**Setting the biaxial strain in the (111) plane to get the target product of resistivity and mean free path for InTe (rock salt)**

I wanted to find the biaxial strain in the (111) plane at which InTe (rock salt) has a product of resistivity and mean free path of 11.593 ×10⁻¹⁶ Ω m² (tolerance 0.010 ×10⁻¹⁶ Ω m²), so I ran the unnamed code with PBEsol at several settings. Any run I do has to be at one of -3, -2, -1 and 0 %, as no other settings are possible.

At 0 %, the first result was 11.647 ×10⁻¹⁶ Ω m².

The value from my first run was too high, and that run had used the last setting available in that direction. That left one side only, so I tried -1 % and got 11.598 ×10⁻¹⁶ Ω m². This is close enough to 11.593 ×10⁻¹⁶ Ω m², and the search ended with that run.